The search covers 11 crystals that contain phosphorus. The goal is an effective hole mass of 0.12 mₑ, within 0.01 mₑ. One by one, candidates get an rSCAN calculation in VASP 6.6.1. A separate method, r2SCAN, was used earlier to relax the crystal structures. For each candidate, the band gap comes from earlier calculations. They are listed here.

| candidate | structure | band gap (eV) |
|---|---|---|
| Al3Ga3AsP5 | P3m1 | 1.60 |
| SiGeP2O | P2_1 | 1.49 |
| Al2In3As3P2 | R3m | 1.04 |
| Ga3SbAsP | Imm2 | 0.63 |
| Al5GaAs2P4 | Cm | 1.90 |
| Al2Ga2SbP3 | Pm | 0.82 |
| AlGa2As2P | Imm2 | 1.73 |
| Al5GaSb2P4 | Cm | 0.91 |
| Ga6SbAsP4 | C222 | 1.13 |
| Ga2InAs2P | Imm2 | 0.90 |
| In3AsP2 | I-4m2 | 0.65 |

For crystals that contain phosphorus, earlier results point one way. When the band gap is larger, the effective hole mass is mostly larger too. That helps decide which candidate to try.

We start with Al2In3As3P2. The result is 0.21 mₑ. That is too high. So the next crystal should have a smaller band gap. We pick Ga2InAs2P, with 0.90 eV. It gives 0.14 mₑ. A linear estimate points to a band gap near 0.86 eV. The nearest remaining candidate is Al2Ga2SbP3, with 0.82 eV. Its result is 0.31 mₑ. Against expectation, Al2Ga2SbP3 moved the value away from the target. The band gap is only part of the story. We keep looking. To bring the value down, we need a smaller band gap. Ga3SbAsP has 0.63 eV and gives 0.12 mₑ. This is the crystal the search was looking for.